Which of 9 crystals of space group P4/mmm has an elastic constant C13 of 118.5 GPa, within 4.0 GPa? The elastic constant C13 is calculated for one candidate at a time with PBEsol in GPAW. The table below lists the formation energy for each candidate, taken from earlier calculations.

```
candidate   formation energy (eV/atom)
Ga2FeAu                         -0.119
BaPbBi2                         -0.498
LiInTl2Cl6                      -1.205
ZrNbC2                          -0.793
ZrVC2                           -0.510
Rb2LiInCl6                      -1.636
GaCuS2                          -0.388
ZrTaC2                          -0.822
KAgCl2                          -1.125
```

In earlier results for crystals of space group P4/mmm, those with a higher formation energy have mostly shown a higher elastic constant C13. The search makes use of this.

1. The first candidate is BaPbBi2, with an elastic constant C13 of 34.6 GPa.
2. The value lies below the target, so Ga2FeAu, whose formation energy of -0.119 eV/atom is higher, is calculated next, giving 137.0 GPa.
3. The result exceeds the target. The next candidate is therefore GaCuS2, whose formation energy is lower at -0.388 eV/atom, and it yields 75.0 GPa.

The search ended without a match. On the results so far and the rule that guided the search, the wanted crystal should have a formation energy between -0.388 eV/atom and -0.119 eV/atom, but none of the untried candidates falls within that range. The closest result was that of Ga2FeAu, at 137.0 GPa.